To identify a crystal with a density of 7.358 g/cm³ (tolerance 0.300 g/cm³) among 12 crystals of two elements, candidates were calculated sequentially with SevenNet-l3i5 in SevenNet.

The following table lists the candidates with their mean atomic masses, which are known beforehand.

```
candidate  structure  mean atomic mass (u)
HfO2          P3_121                  70.2
Hf2Si         I4/mcm                 128.4
Cu3N          P6_322                  51.2
Hf3N4          Fd-3m                  84.5
CuO           P6_3mc                  39.8
NaSb       NiAs type                  72.4
TiN          WC type                  30.9
NiSi2      CdI2 type                  38.3
SnO2        fluorite                  50.2
CrNi3          P-6m2                  57.0
HfAu2         I4/mmm                 190.8
Cd3Sb2         Pn-3m                 116.2
```

In earlier results for crystals of two elements, mean atomic mass and density mostly increase together. Candidates are chosen accordingly. Starting with Hf3N4, the result is 10.528 g/cm³. Above target. Next is CuO, with a lower mean atomic mass (39.8 u). Result: 5.650 g/cm³. Fitting a straight line to the last two points, the target corresponds to a mean atomic mass near 55.5 u. CrNi3, at 57.0 u, is the nearest candidate left and yields 8.595 g/cm³. A straight line through the last two results puts the target at a mean atomic mass of about 49.8 u. Of the remaining candidates, SnO2 comes nearest (50.2 u), and it gives 7.358 g/cm³. With this result the target of 7.358 g/cm³ is met. This is the crystal sought.